### Target defect formation energy among point defects in crystals that contain indium

Which of 13 point defects in crystals that contain indium has a defect formation energy of 1.434 eV, within 0.100 eV? I calculate the defect formation energy with PET-OMAD-S in UPET, one candidate at a time.

I list below the maximum shift of a host atom of each candidate, as known from earlier calculations.

| candidate | crystal structure | defect | max. shift of a host atom (Å) |
|---|---|---|---|
| Li2In2Ag | R3m | Li-on-Ag antisite, cell of 35 atoms | 0.2 |
| Ga3InAs4 | Amm2 | In vacancy, cell of 31 atoms | 0.5 |
| Zr3HfIn6Au6 | I-42m | In vacancy (next to 6 Au, 1 Hf, 2 In and 3 Zr), cell of 31 atoms | 0.3 |
| GaInSb2 | R3m | Ga-on-In antisite (site 2 of 2), cell of 32 atoms | 0.2 |
| GaInTeSe | – | Se-on-Te antisite, sheet, cell of 36 atoms | 0.0 |
| In6SbAs2P3 | P-4m2 | As-on-In antisite (site 1 of 3), cell of 24 atoms | 0.1 |
| GaIn3O6 | R3 | In interstitial, cell of 41 atoms | 0.7 |
| In2AsP | P-4m2 | P vacancy, cell of 31 atoms | 0.2 |
| Ga2In2Sb3As | R3m | Ga vacancy (next to 1 As and 3 Sb), cell of 31 atoms | 0.4 |
| GaInSbAs | Pmm2 | Ga vacancy, cell of 31 atoms | 0.5 |
| In4Sb3P | P-4m2 | Sb-on-P antisite, cell of 32 atoms | 0.2 |
| YScIn2N4 | R-3m | Y-on-Sc antisite, cell of 32 atoms | 0.1 |
| In6SbAs5 | Pm | In vacancy (site 3 of 6), cell of 23 atoms | 0.4 |

For point defects in crystals that contain indium, a larger maximum shift of a host atom has mostly gone with a higher defect formation energy in earlier results, and this guided my choice.

1. Starting with the Y-on-Sc antisite in YScIn2N4, I obtain a defect formation energy of 0.224 eV.
2. Too low, so next comes the Li-on-Ag antisite in Li2In2Ag with a larger maximum shift of a host atom of 0.2 Å, giving -0.347 eV.
3. The result for the Li-on-Ag antisite in Li2In2Ag moved away from the target, against the rule of thumb, so the maximum shift of a host atom is not all that counts. I continue the search. Since the value is below the target, I choose the Ga vacancy in Ga2In2Sb3As, whose maximum shift of a host atom is larger at 0.4 Å. Its result is 2.315 eV.
4. The last two results, joined by a straight line, suggest a maximum shift of a host atom of about 0.3 Å. I take the In vacancy in Zr3HfIn6Au6 (0.3 Å) as the nearest candidate left and get 1.499 eV.

With this result, the search is complete. This is the crystal I was after.